# Pressure needed to reach a target lattice parameter c in HfTiO4 (I-4m2)

Using PBEsol in VASP 6.6.1, we determine at which pressure the lattice parameter c of HfTiO4 (I-4m2) comes to 9.997 Å, within 0.020 Å. Calculations are available only at the following settings: 0, 2.5, 5 and 10 GPa.

A first calculation at 2.5 GPa yields 9.949 Å.

The value so far is too low. Since pressure usually shortens the lattice parameters, the next setting to try is 0 GPa, which gives 10.026 Å. The search ends without a match. Settings 0 GPa and 2.5 GPa sit next to each other and their results enclose 9.997 Å, yet both fall outside the tolerance. The best available choice is 0 GPa, giving 10.026 Å, and a straight line between the two results would reach the target near 0.9 GPa.